The question is which of 8 crystals with the fluorite structure that contain hydrogen comes within 20.0 cm⁻¹ of a minimum optical phonon frequency of 808.2 cm⁻¹. Calculations with PET-OMat-S in UPET check one candidate at a time. The mean nearest-neighbour distance of each candidate is known from earlier calculations and appears below.

```json
[
  {"candidate": "NbH2", "mean nearest-neighbour distance (Å)": 1.983},
  {"candidate": "SrH2", "mean nearest-neighbour distance (Å)": 2.543},
  {"candidate": "TiH2", "mean nearest-neighbour distance (Å)": 1.917},
  {"candidate": "ZrH2", "mean nearest-neighbour distance (Å)": 2.082},
  {"candidate": "LuH2", "mean nearest-neighbour distance (Å)": 2.171},
  {"candidate": "BaH2", "mean nearest-neighbour distance (Å)": 2.749},
  {"candidate": "HfH2", "mean nearest-neighbour distance (Å)": 2.044},
  {"candidate": "LaH2", "mean nearest-neighbour distance (Å)": 2.448}
]
```

In crystals with the fluorite structure that contain hydrogen, a larger mean nearest-neighbour distance usually comes with a lower minimum optical phonon frequency, according to earlier results. The search relies on this. For TiH2, the first candidate, the calculation gives 1082.0 cm⁻¹. The value is too high. Next comes LuH2, with a larger mean nearest-neighbour distance of 2.171 Å, and it gives 979.9 cm⁻¹. A linear estimate points to a mean nearest-neighbour distance of roughly 2.598 Å. The closest remaining candidate is SrH2, with 2.543 Å. It yields 608.7 cm⁻¹. The result falls short of the target. We move to a smaller mean nearest-neighbour distance and pick LaH2 (2.448 Å), which gives 796.1 cm⁻¹. This crystal is the one the search looks for, and the search ends after four runs.